The 8 crystals that contain iodine considered here are calculated one at a time with PBE+D3(BJ) in the unnamed plane-wave code, until one gives an elastic constant C12 of 20.0 GPa within 0.9 GPa. The mean nearest-neighbour distance of each candidate is known from earlier calculations and is listed below.

| candidate | structure | mean nearest-neighbour distance (Å) |
|---|---|---|
| ZrHf3P4I4 | P3m1 | 2.679 |
| LaBiI2O2 | P4mm | 2.720 |
| MoPI | P6_3mc | 2.548 |
| CaPb3I8 | P-3m1 | 3.175 |
| CdPbI4 | P3m1 | 3.121 |
| CdPbI4 | R-3m | 3.122 |
| NaInI4 | P3m1 | 3.091 |
| Sc2I3Br3 | R3 | 2.738 |

For crystals that contain iodine, earlier calculations indicate that the elastic constant C12 is mostly lower where the mean nearest-neighbour distance is larger. The selection of candidates follows this trend.

1. CdPbI4 (R-3m) is taken first. Its elastic constant C12 is 13.5 GPa.
2. The value lies below the target, so NaInI4, whose mean nearest-neighbour distance of 3.091 Å is smaller, is calculated next, giving 20.1 GPa.

With the target of 20.0 GPa met within the tolerance, the search ends here, after two runs, with this crystal.